## Setting the biaxial strain in the (001) plane for a target density in ZnS (zinc blende)

For ZnS (zinc blende), the goal is a density of 4.153 g/cm³, with a tolerance of 0.006 g/cm³. The setting to vary is the biaxial strain in the (001) plane, and each run is a Stillinger-Weber calculation in LAMMPS. The available runs cover -2, -1, 0, +1 and +2 % and nothing in between.

A first run at 0 % returns 4.096 g/cm³.

It is known that stretching a crystal usually lowers its density. With the current value too low, the search moves to -2 % and obtains 4.152 g/cm³.

This result falls inside the tolerance, and the search stops here.